The question addressed here is at which biaxial strain in the (001) plane the density of ZrSnSe4 (I-4) equals 4.14 g/cm³ to within 0.01 g/cm³. Calculations with PBE in GPAW are used to answer it. The available runs are restricted to the settings 0, +1, +2 and +3 %.

The first run, at +3 %, gives 4.09 g/cm³. The last value was too low. Because stretching a crystal usually lowers its density, the search continued at +1 %, where the value is 4.17 g/cm³. Drawing a straight line through the two most recent results gives about +1.8 % for the target. The run at +2 %, the nearest available setting, gives 4.13 g/cm³. This meets the target within the tolerance, and the search is concluded.